At which pressure does the mean nearest-neighbour distance of InNi2Sb (Heusler) reach 2.735 Å, within 0.003 Å? Calculations with PBE in SIESTA answer this. Settings other than 0, 2, 4, 6 and 8 GPa are not available.

First run: 0 GPa, with 2.776 Å. Because pressure usually brings the atoms closer together, a value that is too high calls for a move to 4 GPa. That setting gives 2.747 Å. The last two runs, joined by a straight line, reach the target at about 5.7 GPa. The run at 6 GPa, the nearest setting, yields 2.734 Å. This meets the target within the tolerance, and no further runs are needed.